The strain along [001] under uniaxial stress is varied until the transverse strain of GaInSbN (Pmc2_1), calculated with PET-OMAD-S in UPET, lies within 0.07 % of 0.51 %. The choice is limited to -2, -1, +1 and +2 %, since runs are possible only there.

At −1 %, the first run gives 0.34 %. −2 % comes next and gives 0.71 %. It was chosen because the value so far is too low and a crystal that is stretched in one direction usually shrinks across it. The target of 0.51 % falls between the results for the adjacent settings −2 % and −1 %, and neither is within the tolerance. Interpolation gives about −1.5 %. Of the settings available, −1 % is closest, with 0.34 %.